# A set net spin moment per atom sought among crystals that contain platinum

Calculations with PBE+U in VASP were run on 11 crystals that contain platinum, one at a time, to find one whose net spin moment per atom reached 1.446 μB within 0.060 μB. The volume per atom of each candidate was already known from earlier calculations:

| candidate | volume per atom (Å³) |
|---|---|
| GdPt3B (P6/mmm) | 16.27 |
| Rb3VPtO4 (Cmcm) | 20.31 |
| La2MnPtO6 (P2_1/c) | 13.29 |
| Gd3Ga9Pt2 (Immm) | 19.09 |
| CrAgPtF6 (P31c) | 14.01 |
| MnFePtO4 (Imma) | 12.26 |
| LiCrPt2O4 (P4/nmm) | 12.79 |
| EuInPt (Pnma) | 24.54 |
| Ba3CrPtO6 (C2/c) | 16.18 |
| GdPtSn3 (Pm-3m) | 23.94 |
| MnNiPt2O6 (Pbam) | 11.32 |

Previous results for crystals that contain platinum had shown that the net spin moment per atom was mostly larger where the volume per atom was larger. This was used to pick candidates.

1. The first crystal calculated was LiCrPt2O4, with a result of 0.375 μB.
2. The last result was below the target. Next was Gd3Ga9Pt2, chosen for its larger volume per atom of 19.09 Å³, and it gave 1.546 μB.
3. The last result was above the target. Next was GdPt3B, chosen for its smaller volume per atom of 16.27 Å³, and it gave 1.444 μB.

That matched the target of 1.446 μB within the tolerance, and the search among crystals stopped here.